At which biaxial strain in the (0001) plane does the maximum zone-centre phonon frequency without LO shift of TaB2 (P6/mmm) reach 765.72 cm⁻¹, within 4.00 cm⁻¹? This was determined by PBE calculations in GPAW. The setting may take the values -0.75, 0, +0.75 and +1.5 % and no others.

The first run, at 0 %, gives 797.17 cm⁻¹. The result lies too high, and one run alone does not indicate the direction of change. A second calculation at +0.75 % yields 767.25 cm⁻¹. This result is close enough to the target, within the stated tolerance, and the search ends at this point.